# Matching a target band gap within a set of crystals of three elements

In this example we have 15 crystals of three elements and want to find one whose band gap is 2.41 eV, within 0.20 eV. The band gap is calculated for one candidate at a time, using HSE06 in VASP. For each candidate the mean atomic mass is known in advance, as the following table shows.

| candidate | structure | mean atomic mass (u) |
|---|---|---|
| SiC3N4 | Pm | 15.02 |
| SrCaO2 | P4/mmm | 39.92 |
| Mn3BeSe4 | P-43m | 61.21 |
| MgHgSe2 | I-42d | 95.71 |
| NaAlSe2 | I-42d | 51.98 |
| AgGaS2 | I-42d | 60.43 |
| TiPtSi | Pnma | 90.34 |
| Li2CO3 | P6_3/mcm | 12.31 |
| YCuS2 | R-3m | 54.14 |
| Ga4Te5Se | P1 | 99.59 |
| Cs2Ge2O3 | R-3m | 65.58 |
| Ta3MoC4 | Pm-3m | 85.86 |
| Ga2TeS2 | I4_1md | 66.23 |
| In3As2P | I-4m2 | 87.55 |
| Mg5TeSe4 | I4/m | 56.50 |

For crystals of three elements, earlier results suggest that a higher mean atomic mass usually goes together with a smaller band gap. This gives us a useful hint about which candidate to try next. For SiC3N4, the first candidate, the result is 2.64 eV. To bring the value down toward the target, we pick a crystal with a higher mean atomic mass, namely SrCaO2 with 39.92 u. It yields 4.92 eV. The result for SrCaO2 has moved away from the target, against our rule of thumb, which shows that the mean atomic mass is not all that matters. We continue the search from here. Since the result is too high, the next candidate should have a higher mean atomic mass. Ta3MoC4, at 85.86 u, gives 0.00 eV. Estimate by straight line: mean atomic mass ≈ 63.36 u. Next Mn3BeSe4 (61.21 u): 2.19 eV. A linear estimate from the last two results gives a mean atomic mass of about 58.73 u. The closest remaining candidate is AgGaS2, at 60.43 u. The result is 2.27 eV. Since this result falls within the tolerance, we have found the crystal that matches 2.41 eV, after five runs.